**Locating a prescribed volume per atom among crystals of space group Pm-3m that contain oxygen**

Question: which of the 9 crystals of space group Pm-3m that contain oxygen has a volume per atom of 14.71 Å³, within 0.60 Å³? The volume per atom is calculated with PBE in VASP 6.6.1, one candidate at a time. Known in advance, the mean atomic mass of every candidate:

\begin{tabular}{lr}
\hline
candidate & mean atomic mass (u) \\
\hline
Ga4O & 59.0 \\
Cs5O3 & 89.1 \\
Na3OF & 20.8 \\
TiPb3O & 137.1 \\
BaCa3O4 & 40.2 \\
Li3OF & 11.2 \\
Be3PbO & 50.0 \\
LaO6 & 33.6 \\
K3OF & 30.5 \\
\hline
\end{tabular}

The choice is guided by earlier results for crystals of space group Pm-3m that contain oxygen, in which those with a higher mean atomic mass mostly also have a larger volume per atom.

Starting with Li3OF, the volume per atom comes out as 9.96 Å³. The result falls short of the target. Next: LaO6, whose mean atomic mass is higher (33.6 u). Result: 14.66 Å³. This meets the target of 14.71 Å³, so the search ends with this crystal.